**Searching crystals that contain indium for a wanted minimum direct gap**

This search asks which of 12 crystals that contain indium reaches a minimum direct gap of 2.145 eV, within 0.100 eV. We use mBJ in VASP 6.6.1 and calculate one candidate at a time. Keep in mind that a different method, PBE, was used to relax the crystal structures before these calculations were done.

The table below gives the known mean atomic mass of each candidate.

```
candidate  structure  mean atomic mass (u)
AlIn3O6           R3                    47
InSbTe3           Cc                   124
AlInAs2          R3m                    73
Al3In5O12         P1                    42
AlInAsP         Pmm2                    62
In2O3           R-3c                    56
Ga3InO6           R3                    42
Sc2GaInO6         R3                    37
YInBN3          I4mm                    43
CsInTeSe        Fmmm                   114
GaIn3As4          Pm                    89
Ga2InAs2P       P3m1                    73
```

For crystals that contain indium, earlier results show that the mean atomic mass and the minimum direct gap mostly move in opposite directions, so that a higher mean atomic mass goes with a smaller minimum direct gap. We used this trend to pick the next candidate.

The first candidate is GaIn3As4, and its minimum direct gap comes out as 0.387 eV. This is too low, so we next take a crystal with a lower mean atomic mass: In2O3, whose mean atomic mass is 56 u. It gives 2.912 eV. A straight line through the last two results puts the target at a mean atomic mass of about 66 u. Of the candidates left, AlInAsP comes nearest, with 62 u, and it gives 1.704 eV. In all, three runs were made. Read together with the rule behind the search, their results put the mean atomic mass of the wanted crystal between 56 u and 62 u. No remaining candidate has a mean atomic mass in that range, so the search ends without a result. The closest was AlInAsP, at 1.704 eV.